Which of 11 crystals of space group P-6m2 has a transverse speed of sound of 3.77 km/s, within 0.08 km/s? To answer this, the transverse speed of sound was calculated one candidate at a time using PET-OMat-S in UPET. The mean nearest-neighbour distance of each candidate is already known from earlier calculations and is listed in the table below.

```
candidate    mean nearest-neighbour distance (Å)
TiNb2CN2                                  2.2153
Ca3SeS2                                   2.8815
Hf2Nb3N5                                  2.2574
Ni4HgGe                                   2.4445
WMoN2                                     2.1773
FeCo2Ni                                   2.4653
HfV5N6                                    2.0782
HfCo6Si3Ge3                               2.3902
Ta5MoN6                                   2.2262
SrAlSn                                    2.9627
HfCrN2                                    2.1116
```

The choice of candidates was guided by earlier results for crystals of space group P-6m2, which show that those with a larger mean nearest-neighbour distance mostly have a lower transverse speed of sound.

The first calculation was done for FeCo2Ni, and the result is 2.99 km/s.

As this is too low, a crystal with a smaller mean nearest-neighbour distance was needed, so Ta5MoN6 (mean nearest-neighbour distance of 2.2262 Å) came next and gave 3.84 km/s.

This value is sufficiently close to the target, so this crystal is the one the search was aiming for.